We search 8 crystals that contain copper for a band gap of 0.768 eV, within 0.080 eV. One candidate is calculated at a time, with PBE+U in SIESTA. Before these calculations, all structures had been relaxed with PBE.

Known mean atomic mass of each candidate:

```
candidate	mean atomic mass (u)
TaCuO3 (R-3c)	58.5
AlInCu2O4 (P-3m1)	41.6
Zr2FeCuO6 (R3)	39.8
ZnCdCu2F8 (Cccm)	38.1
ZnCdCu2F8 (Cmme)	38.1
AlInCu2Se4 (P-3m1)	73.1
InCu3O2 (P2)	56.2
AlInCu2S4 (P-3m1)	49.6
```

The search relies on a rule for crystals that contain copper. From earlier results, those with a higher mean atomic mass mostly show a smaller band gap.

The search begins with ZnCdCu2F8 (Cmme), which gives 2.758 eV. Too high. We pick a candidate with a higher mean atomic mass, TaCuO3 (58.5 u). The result is 1.136 eV. The result is above the target. Next is AlInCu2Se4, whose mean atomic mass is higher, at 73.1 u. It gives 0.736 eV. This crystal is the match. The search took three runs.